### Locating the biaxial strain in the (110) plane that yields a desired in-plane stress for PbF2 (fluorite)

The aim is an in-plane stress of 1.42 GPa (tolerance 0.20 GPa) for PbF2 (fluorite), to be reached by varying the biaxial strain in the (110) plane. Calculations use PBEsol in VASP. Runs can be carried out only at -1.6, -0.8, +0.8 and +1.6 %, with no intermediate settings.

The first run, at +0.8 %, gives 0.79 GPa.

The value obtained so far is too low. It is known that more stretching needs more tensile stress, so the search moves to +1.6 % and obtains 1.55 GPa.

The search is complete after two runs, since this value matches the target within the tolerance.

Between the runs, the exact value of 1.42 GPa corresponds to about +1.463 %.